The task is to find, among 15 crystals of space group Cm, one whose density equals 3.6 g/cm³ within 0.2 g/cm³. Calculations with MACE-MPA-0 in MACE are done one candidate at a time. The table gives the mean atomic mass of each candidate. These values are known in advance.

| candidate | mean atomic mass (u) |
|---|---|
| Si3Ge4Sn | 61.7 |
| Ga5As3P2 | 63.5 |
| Ge2BiSbTe4Se | 118.4 |
| Si11GeSn2C2 | 40.2 |
| Ta3VN5 | 73.8 |
| In3PN2 | 67.2 |
| TaNb3As2P2 | 83.9 |
| La3LuO6 | 68.8 |
| ScGaIn2O6 | 44.0 |
| AlGa7As5N3 | 58.2 |
| MgHgS2 | 72.3 |
| In2GeSnO7 | 48.5 |
| Ga5In3As8 | 80.8 |
| ZrSi2SnSO7 | 34.2 |
| Al2GaSb3As4P2 | 70.9 |

We draw on earlier results for crystals of space group Cm. In these, a higher mean atomic mass usually comes with a higher density. The search is guided accordingly.

The starting candidate is Al2GaSb3As4P2. The value obtained is 4.8 g/cm³.

Too high. We move to a lower mean atomic mass and select AlGa7As5N3, with 58.2 u. There the value is 5.2 g/cm³.

The rule of thumb fails for AlGa7As5N3. Its result lies further from the target. So the mean atomic mass is only a partial guide, and the search continues. Since we are above the target, we choose a crystal with a lower mean atomic mass. Si11GeSn2C2, at 40.2 u, gives 3.5 g/cm³.

The search is complete after three runs. This is the crystal sought.